# The pressure at which CoGe (P2_13) reaches a target mean nearest-neighbour distance

We want to find the pressure at which the mean nearest-neighbour distance of CoGe (P2_13) reaches 2.350 Å, within 0.001 Å. We answer this with calculations using r2SCAN in GPAW 26.7.0. The runs are limited to 0, 2, 4, 6 and 8 GPa.

The first run is at 0 GPa. It gives 2.358 Å.

It is known that pressure usually brings the atoms closer together. The current value is too high, so the next setting was 2 GPa. This run gave 2.356 Å.

A linear estimate from the last two runs gives about 8.0 GPa. The closest setting we have is 8 GPa. The run there gives 2.346 Å.

Fitting a straight line to the last two runs, we expect the target at about 5.6 GPa. We run at 6 GPa, as close as we can get. The result is 2.349 Å.

This result is within the tolerance. The search took four runs in total.